### Determining the volume per atom that yields a target band gap in SrTe (rock salt)

The aim is to determine the volume per atom at which the band gap of SrTe (rock salt) reaches 1.53 eV to within 0.01 eV. The question is addressed through calculations with PBE+D3(BJ) in the unnamed plane-wave code. Runs were possible at 34.487, 34.811, 35.537, 36.262 and 37.712 Å³ only, and the discussion below is confined to these settings.

A first run is made at 36.262 Å³, yielding 1.67 eV. The value lies above the target. To establish the direction of the dependence, the calculation is repeated at 37.712 Å³, where the result is 1.77 eV. A straight line through the last two results reaches the target at about 34.23 Å³. The nearest available setting is 34.487 Å³, which gives 1.53 eV. As this value is within the tolerance of the target, the search is concluded, having required three runs in total.